## Finding the pressure that gives Ti3SnPb2O9 (P4/mmm) the wanted volume per atom

We seek the pressure at which Ti3SnPb2O9 (P4/mmm) attains a volume per atom of 12.356 Å³ to within 0.020 Å³, determining it through MACE-MPA-0 calculations in MACE. Because runs can be performed only at 0, 2, 4 and 8 GPa, the discussion that follows is confined to these settings.

At 0 GPa, the initial calculation yields 12.479 Å³.

The result so far was too high, and since pressure lowers the volume per atom, the next run used 2 GPa, which gave 12.344 Å³.

This value is within the tolerance of the target, so no further runs were needed, and the search was complete after two runs.